Finding the biaxial strain in the (001) plane that gives AgAu3Pd2 (C2/m) the wanted density

The question for AgAu3Pd2 (C2/m) is which biaxial strain in the (001) plane puts its density at 15.73 g/cm³, allowing 0.01 g/cm³ either way. We find out with EAM calculations in LAMMPS 22 Jul 2025. The settings available for the runs were -0.5, 0, +0.5 and +1 %, and no others.

At 0 %, the first calculation gives 15.65 g/cm³. The value so far is too low. Since stretching a crystal usually lowers its density, the next setting should lie on the side that corrects this, so we try -0.5 %, which gives 15.72 g/cm³. The result is within the tolerance, so the search is complete after two runs in total.